# Finding the strain along [001] under uniaxial stress that gives Zn3Be3Se2S4 (Cm) a target volume per atom

For Zn3Be3Se2S4 (Cm) we ask which strain along [001] under uniaxial stress gives a volume per atom of 17.52 Å³ within 0.01 Å³. The answer comes from a series of PET-OMAD-S calculations carried out in UPET 0.3.1. We can only run the calculation at the following settings: -0.5, 0, +0.5 and +1 %.

The starting run at 0 % comes out at 17.56 Å³. At this point the value is too high. Recall that stretching a crystal usually gives it more volume. Following this, we move to -0.5 %, which gives 17.52 Å³. Since this lies within the tolerance, we stop here.